This section determines which pressure brings the lattice parameter c of Si2GeSnC2 (Imm2) to 15.706 Å within 0.020 Å, using r2SCAN in VASP. Calculations are available only at 0, 3, 6 and 9 GPa.

Beginning at 9 GPa, the calculation returns 15.492 Å. So far the value is too low. It is known that pressure usually shortens the lattice parameters. The next run accordingly used 6 GPa and obtained 15.588 Å. From a linear estimate through the last two points, the target lies at about 2.3 GPa. The next run therefore uses 3 GPa and gives 15.694 Å. With this result inside the tolerance, the search is complete.